Tuning the volume per atom of BeCd3Se2S2 (P3m1) by biaxial strain in the (11-20) plane

This search finds the biaxial strain in the (11-20) plane for which BeCd3Se2S2 (P3m1) reaches a volume per atom of 23.535 Å³, with a tolerance of 0.020 Å³. Runs use PBEsol in VASP 6.6.1. Runs are possible only at -0.5, 0, +0.5 and +1 %.

The search begins at 0 %, with a result of 23.622 Å³. The value is too high. Since stretching a crystal usually gives it more volume, the next run uses -0.5 %, which gives 23.525 Å³. With this result inside the tolerance, the search ends. It took two runs.